Calculations with PBEsol in GPAW determine at which biaxial strain in the (010) plane the density of InBr (Cmcm) comes to 5.486 g/cm³ within 0.010 g/cm³. The available settings are limited to -4.5, -3, -1.5 and 0 %.

A first run at 0 % gives a value of 5.389 g/cm³. So far the result is too low. From physics, stretching a crystal usually lowers its density. This points to -3 %, and the run gives 5.571 g/cm³. A straight line through the last two runs reaches the target at about -1.6 %. The nearest available setting is -1.5 %, which gives 5.484 g/cm³. The result meets the target of 5.486 g/cm³ within the tolerance, so the search stops after three runs.